Adjustment of the maximum zone-centre phonon frequency without LO shift of WS3 (ReO3 type) by biaxial strain in the (111) plane

The aim is to determine the biaxial strain in the (111) plane for which WS3 (ReO3 type) attains a maximum zone-centre phonon frequency without LO shift of 478.48 cm⁻¹, within a tolerance of 4.00 cm⁻¹. The calculations are carried out in tblite with GFN1-xTB. Calculations are available only at the following settings: -2.4, -1.2, 0, +1.2 and +2.4 %.

At 0 %, the initial calculation yields 425.24 cm⁻¹. This is below the target. Since a single run does not show which direction to take, a second run is made at +2.4 %. It gives 406.90 cm⁻¹. As the last step increased the distance from the target, the direction is reversed and a run at -2.4 % follows. It yields 477.06 cm⁻¹. This lies within the tolerance around the target of 478.48 cm⁻¹, and the search ends after three runs.

The runs described above are listed below in the order in which they were carried out.

```
strain (%)	max. phonon at Γ, no LO shift (cm⁻¹)
0	425.24
2.4	406.90
-2.4	477.06
```